The question is which pressure brings the minimum direct gap of AlGa3B2N6 (Cm) to 4.341 eV within 0.010 eV. It is answered by runs with HSE06@PBE in GPAW. The structures were relaxed with r2SCAN before these calculations. Results can be obtained at 0, 2.5, 5 and 10 GPa only.

The search begins at 5 GPa, which gives 4.240 eV. The value is too low. A single run gives no direction, so the next try is at 0 GPa. The result is 4.125 eV. A straight line through the last two runs reaches the target near 9.4 GPa. The nearest available setting is 10 GPa, which gives 4.334 eV. The result is close enough to the target. No further runs are needed.